At what thickness of a film with (10-10) faces does the band gap of AlN (wurtzite) reach 2.87 eV, within 0.01 eV? To be settled by revTPSS calculations in VASP 6.6.1. The crystal structures used here come from relaxations done with PBEsol. Only 8.1, 10.8, 13.5 and 16.2 Å can be run, and nothing else is available.

The first calculation, at 16.2 Å, comes out at 2.91 eV.

An end setting was used first and its value is too high. Only one side is left to search, and 13.5 Å comes next, with 2.87 eV.

That meets the target of 2.87 eV within tolerance. No further runs needed.